The aim was a lattice parameter c of 7.50 Å for AlGa5N6 (Cm), with a tolerance of 0.01 Å, reached by varying the pressure. All runs were done in UPET at the PET-MAD-S 1.6 level. Runs were available for 0, 2.5, 5 and 7.5 GPa, and only for these.

At 7.5 GPa, the starting point, the result was 7.44 Å. The result up to this point was too low, and pressure usually shortens the lattice parameters. The search accordingly moved to 2.5 GPa, where the value was 7.50 Å. The search ended here, since the result was within the tolerance.